The question is at which biaxial strain in the (111) plane the strain normal to the plane of CsPbCl3 (cubic perovskite) reaches 1.245 %, within 0.200 %. It is answered by PBEsol calculations in VASP. No settings other than -1.6, -0.8, +0.8 and +1.6 % are accessible for the runs.

First, +1.6 % is tried. This gives −2.183 %.

It is known that a crystal that is stretched in a plane usually gets thinner across it. With the current value too low, the search was therefore moved to −0.8 %, which gave 1.127 %. The result lies close enough to the target, and no further runs are needed. In total, two runs were made.